Finding the share of Ag replaced by Cu at which AgBr (rock salt) reaches a target lattice parameter a

The question here is at which share of Ag replaced by Cu the lattice parameter a of AgBr (rock salt) reaches 5.65 Å, within 0.02 Å. Calculations with GFN1-xTB in tblite 0.8.0 are used to answer it. Only the settings 0, 25, 50, 75 and 100 % were available for the runs.

With 25 % as the first setting, the result is 5.76 Å. The value is too high. Which way to move is not yet known from one run, so 0 % is tried next and gives 5.86 Å. The last two runs, joined by a straight line, place the target at about 52 %. At 50 %, the nearest setting to that, the result is 5.66 Å. Here the tolerance is met, and the search stops after three runs in total.